The question is which of 9 crystals that contain tin has a volume per atom of 12.4 Å³ within 0.8 Å³. To answer it, we calculate the volume per atom with PET-OMat-S in UPET, taking the candidates one by one. To steer the search we use the mean atomic mass, which is already known for every candidate, as shown in the table below.

| candidate | structure | mean atomic mass (u) |
|---|---|---|
| TiSn3O8 | C2/m | 44.3 |
| Sn6Pb2Te2Se5S | Pm | 113.0 |
| Zn4SiSnO8 | I-4 | 38.3 |
| SnPbBiSb | R3m | 164.2 |
| Si2Ge3Sn2C | Fmm2 | 65.4 |
| Ni3AuSn4 | Pmma | 106.0 |
| GeSn2 | P-3m1 | 103.3 |
| Ti3Sn | Fm-3m | 65.6 |
| ZnSnPbCl6 | P312 | 67.1 |

Among crystals that contain tin, a higher mean atomic mass has mostly gone together with a larger volume per atom in earlier results. We use this trend to decide which candidate to try next.

1. Our first choice is GeSn2, for which we obtain 32.3 Å³.
2. Since the result is too high, Zn4SiSnO8 comes next. Its mean atomic mass of 38.3 u is lower. The calculation gives 12.9 Å³.

Since this is within the tolerance of the target, this crystal is the one we were looking for.